**Strain along [010] under uniaxial stress needed for a given volume per atom in W3MoSe6S2 (Pm)**

At what strain along [010] under uniaxial stress does the volume per atom of W3MoSe6S2 (Pm) come to 19.64 Å³, within a tolerance of 0.03 Å³? Calculations with PBE+D3(BJ) in VASP 6.6.1 are used to find out. For this question the available runs cover -1.5, 0, +1.5 and +3 % only.

The search begins at 0 %, where the result is 19.26 Å³.
Given that stretching a crystal usually gives it more volume, a result that is too low calls for a move toward +1.5 %. The run there gives 19.44 Å³.
By a linear estimate from the last two runs, the target should lie near +3.2 %. Using the closest available setting, +3 %, gives 19.62 Å³.
With this the result falls inside the tolerance, so no further runs are needed.